### Required biaxial strain in the (0001) plane for a given volume per atom of Hf2AlW2C3 (P-3m1)

This memo records a search for the biaxial strain in the (0001) plane at which Hf2AlW2C3 (P-3m1) reaches a volume per atom of 12.80 Å³, give or take 0.05 Å³. All runs use PBE in VASP 6.6.1. My runs are limited to -3, -1.5, 0, +1.5 and +3 %.

At -1.5 % the result is 13.09 Å³. It is known that stretching a crystal usually gives it more volume. The value I have is too high, so I stepped to -3 % on the appropriate side and obtained 12.83 Å³. This is close enough to the target of 12.80 Å³, and the search ends after two runs.